Which of the crystals that contain silicon has the wanted maximum zone-centre phonon frequency without LO shift

Among 13 crystals that contain silicon, which one has a maximum zone-centre phonon frequency without LO shift of 1013 cm⁻¹ to within 30 cm⁻¹? We calculate the maximum zone-centre phonon frequency without LO shift with SevenNet-0 in SevenNet 0.13.0, taking one candidate at a time. For each candidate, the mean nearest-neighbour distance is already known from earlier calculations, and we list it below.

```
candidate	structure	mean nearest-neighbour distance (Å)
Zr2HfSiO8	I-4	1.8940
HfSi3CN3	P4mm	1.8773
CoRuSi2	P2_1	2.3624
SiGe	Imm2	2.4068
NiRuSiGe	P2_1/m	2.3805
Ni2IrRuSi4	Pm	2.3601
HfZn2SiO6	R3	1.8807
TiSi2SnO8	P-4m2	1.6648
PdPtSi2	Pmn2_1	2.4455
IrSi	P2_13	2.4658
TaSi4Ge5	I-4m2	2.4240
Si2GeSnO8	P2/m	1.8403
HfSiO4	C2/m	1.7578
```

We know from earlier results that, within crystals that contain silicon, a larger mean nearest-neighbour distance usually comes with a lower maximum zone-centre phonon frequency without LO shift, and we let this guide the choice.

Starting with HfZn2SiO6, we obtain a maximum zone-centre phonon frequency without LO shift of 772 cm⁻¹. To raise the value, the next candidate is TiSi2SnO8, with a smaller mean nearest-neighbour distance, namely 1.6648 Å. Its result is 1128 cm⁻¹. Drawing a straight line through the last two results, we expect the target near a mean nearest-neighbour distance of 1.7345 Å. The closest remaining candidate is HfSiO4 (1.7578 Å), which yields 1024 cm⁻¹. This crystal therefore meets the target of 1013 cm⁻¹ within the tolerance, and the search ends after three runs.